**Screening crystals that contain aluminium for a target Young's modulus**

This search looked for a crystal among 14 crystals that contain aluminium whose Young's modulus was 89.41 GPa to within 6.00 GPa. Each candidate was calculated separately with rVV10 in the unnamed plane-wave code. Values of mean nearest-neighbour distance for each candidate, taken from earlier calculations, were as follows.

| candidate | structure | mean nearest-neighbour distance (Å) |
|---|---|---|
| ZnAl2SiAs4 | I-42m | 2.4374 |
| Al2PN | P-6m2 | 2.1115 |
| Al2TeSe | R3m | 2.5829 |
| AlN | P-6m2 | 1.8167 |
| ZnAlGaSiAs4 | I-4 | 2.4394 |
| Al4Si4TeS3 | Pm | 2.3842 |
| AlB5N6 | P-62m | 1.4929 |
| CaAlSiH | P3m1 | 2.0907 |
| AlGa2InO6 | Cm | 1.9051 |
| AlGeTe3 | P-31m | 2.6478 |
| AlInP2 | P-4m2 | 2.4476 |
| AlBP2 | P-4m2 | 2.1360 |
| Al2Si2TeS | P2/m | 2.4138 |
| Al2Se5 | C2/m | 2.4524 |

For crystals that contain aluminium, earlier results indicated that Young's modulus mostly fell as mean nearest-neighbour distance rose, with a larger mean nearest-neighbour distance giving a lower Young's modulus. Candidates were chosen accordingly.

The first candidate was AlB5N6, with a Young's modulus of 179.55 GPa.

The value was too high. The search moved to a larger mean nearest-neighbour distance with Al2PN (2.1115 Å), which gave 47.83 GPa.

A straight line through the last two results put the target at a mean nearest-neighbour distance of about 1.9162 Å. Of the remaining candidates, AlGa2InO6 came nearest, with 1.9051 Å, and it gave 117.60 GPa.

A straight line through the last two results gave about 1.9885 Å for the mean nearest-neighbour distance at the target. The candidate left closest to this was CaAlSiH, at 2.0907 Å, and it gave 92.75 GPa.

This crystal was within the tolerance of the target, and the search ended after four runs.